**Identification of a crystal of prescribed band gap among crystals that contain phosphorus**

A band gap of 0.6 eV, within 0.1 eV, was sought among 12 crystals that contain phosphorus by calculating one candidate at a time with G0W0@PBE in VASP 6.6.1. The structures used had been relaxed beforehand with PBE. The mean atomic mass of each candidate is already known and is listed below.

```
candidate,structure,mean atomic mass (u)
Al4SbAsP2,P-42m,45.8
Al4As3P,I-42m,45.5
Al5GaSb2As3P,Pm,58.7
Ti2AlNi2P,R3m,45.2
Ga2In2AsP3,Cmm2,67.1
AlGa3As2P2,Amm2,56.0
Na2AuP,Cmcm,68.5
Ga5As4P,I-4,67.9
Ga3AsP2,Imm2,57.7
Al5GaP6,Cm,32.5
Al4AsP3,Amm2,34.5
Al3AsP2,Imm2,36.3
```

The selection was guided by earlier results for crystals that contain phosphorus, in which a higher mean atomic mass is mostly accompanied by a smaller band gap.

First, Al5GaSb2As3P was calculated, yielding a band gap of 1.2 eV. This result is too high, so a candidate with a higher mean atomic mass was taken next: Na2AuP, with a mean atomic mass of 68.5 u. It gave 0.6 eV. The search was accordingly concluded, this crystal being the one that was looked for.